## Screening nitrogen-doped crystals by maximum gap near the Fermi level

We look for a crystal among 11 nitrogen-doped crystals with a maximum gap near the Fermi level of 0.790 eV. A result within 0.100 eV counts. Each candidate is calculated on its own with PBEsol in GPAW.

We already have the change in volume per atom for each candidate from earlier calculations. Here they are.

| candidate | crystal structure | defect | change in volume (%) |
|---|---|---|---|
| TiSi3O8 | Immm | N-doped, cell of 36 atoms | 0.7 |
| TiC | zinc blende | N-doped, cell of 32 atoms | -0.7 |
| Cd2SeS | R3m | N-doped, cell of 28 atoms | -3.4 |
| Zr2HfGeO8 | I-4 | N-doped, cell of 24 atoms | 1.3 |
| Al2AsP | P-4m2 | N-doped, cell of 32 atoms | -4.0 |
| Si3GeO8 | C2/m | N-doped, cell of 36 atoms | 0.6 |
| LaP3O9 | C222_1 | N-doped, cell of 26 atoms | 1.2 |
| ZrO2 | P4_2/nmc | N-doped, cell of 24 atoms | 0.7 |
| Si2SnC3 | P3m1 | N-doped, cell of 24 atoms | -1.0 |
| HfO2 | P4_2/mnm | N-doped, cell of 24 atoms | 0.8 |
| MgZn4O5 | Cm | N-doped, cell of 30 atoms | -0.1 |

The choice was guided by earlier results for nitrogen-doped crystals. In that group, those with a larger change in volume per atom mostly have a larger maximum gap near the Fermi level. For N-doped Si2SnC3, the first candidate, we get 0.588 eV. The value is too low, so the next crystal needs a larger change in volume per atom. We try N-doped TiC (-0.7 %) and get 0.271 eV. The result for N-doped TiC moved away from the target. This goes against the rule of thumb. So change in volume per atom is not all that counts. We continue the search. Since the result is too low, we look for a larger change in volume per atom. N-doped Si3GeO8 has 0.6 %. Its result is 2.905 eV. The last two results give a linear estimate of about -0.4 % for the change in volume per atom. Among those left, N-doped MgZn4O5 is nearest, at -0.1 %. It gives 0.817 eV. This is within the tolerance of the target. So this is the crystal we were looking for.